Using PBE in VASP 6.6.1, we determine the biaxial strain in the (100) plane at which TiTa4WC6 (C2/m) attains an in-plane stress of 13.9 GPa, to within 1.0 GPa. We compute this quantity only at -2.4, -1.2, +1.2 and +2.4 %.

At +1.2 %, the calculation yields 7.0 GPa. So far the value is too low. The known trend that more stretching needs more tensile stress points toward +2.4 %, and the run there produces 13.6 GPa. This run satisfies the tolerance and completes the search.